Among 11 crystals of space group Pmm2, we seek one whose transverse speed of sound is 4.292 km/s, within 0.090 km/s. Calculations with PET-MAD-S 1.6 in UPET 0.3.1 check the candidates one at a time. Earlier calculations give the volume per atom of each candidate. The table lists them.

```
candidate    volume per atom (Å³)
Mg2ZnHgTe3S                  29.8
SrZr2PbS6                    25.8
W3MoSi7Ge                    13.5
ZrWS2                        15.9
AlInBiAs                     30.0
Ti3WSi4                      14.6
Y2ScZn8In                    18.5
AlGaBiP                      25.8
Al3InSb2P2                   25.9
MgCdSeS                      25.7
AlGaPN                       15.1
```

Earlier results give a useful hint, at least for crystals of space group Pmm2. The volumes per atom and transverse speeds of sound mostly move in opposite directions. So a candidate with a larger volume per atom likely has a lower transverse speed of sound. For Mg2ZnHgTe3S, the first candidate, the transverse speed of sound is 1.812 km/s. That falls short. Next is W3MoSi7Ge, whose volume per atom is smaller at 13.5 Å³. The calculation yields 4.266 km/s. That matches the target of 4.292 km/s. The search ends here, after two runs.